Using GPAW and PBE, a series of runs was performed on NaTaO3 (cubic perovskite) to locate the strain along [001] under uniaxial stress at which its density equals 6.55 g/cm³ within 0.01 g/cm³. The setting may take the values -3, -1.5, 0, +1.5 and +3 % and no others.

The search begins at -1.5 %, where the result is 6.70 g/cm³. So far the value is too high. It is known that stretching a crystal usually lowers its density. The search therefore continues with 0 %, and the result is 6.62 g/cm³. Fitting a straight line to the two most recent points suggests about +1.3 %. The closest setting that can be used is +1.5 %, where the result is 6.55 g/cm³. This value meets the target within the tolerance, and the search is therefore complete.